Calculations with PET-OMAD-S in UPET were run for W2MoSi6 (C222) to find the strain along [100] under uniaxial stress giving a density of 8.706 g/cm³, within 0.007 g/cm³. The available settings were -1.5, -0.75, 0, +0.75 and +1.5 %, and no runs were made at other values.

Starting at 0 %, the calculation returned 8.780 g/cm³. The next setting followed from physics: stretching a crystal usually lowers its density. As the value was too high, we ran +0.75 %, which gave 8.742 g/cm³.

A straight line through the last two runs reached the target at about +1.46 %. The nearest available setting was +1.5 %, which gave 8.704 g/cm³. That result was close enough to 8.706 g/cm³, so the search stopped after three runs.